### Screening crystals that contain boron for a target effective hole mass

Of 11 crystals that contain boron, the aim was to identify one with an effective hole mass of 0.435 mₑ, to within 0.040 mₑ. The effective hole mass was obtained with PBE in the unnamed plane-wave code, candidate by candidate. Before the search, the band gap of every candidate was available from earlier work, and these values were tabulated as follows.

| candidate | band gap (eV) |
|---|---|
| Al2B3P2N3 (Cm) | 0.73 |
| Sc2Al3BN6 (Cm) | 2.55 |
| AlGa3In3BN8 (Cm) | 0.68 |
| In3B2N5 (R3m) | 0.41 |
| ScAl2GaB2N6 (Cm) | 2.75 |
| Al3GaB2N6 (Cm) | 3.95 |
| GaB5As6 (Cm) | 0.52 |
| Al3BN4 (Cmc2_1) | 3.73 |
| BP (zinc blende) | 1.25 |
| Al3Ga2BN6 (Cm) | 3.25 |
| InBSbP (R3m) | 0.49 |

For crystals that contain boron, a larger band gap had mostly coincided with a larger effective hole mass in earlier results, so candidates were selected with this in mind. First, In3B2N5 was calculated, with a result of 0.205 mₑ. As the result lay below the target, AlGa3In3BN8 was taken next for its larger band gap of 0.68 eV, and it gave 0.321 mₑ. A straight line through the last two results gave about 0.95 eV for the band gap at the target. The candidate left closest to this was Al2B3P2N3, at 0.73 eV, and it gave 0.439 mₑ. With this result the crystal being looked for had been found, after three runs.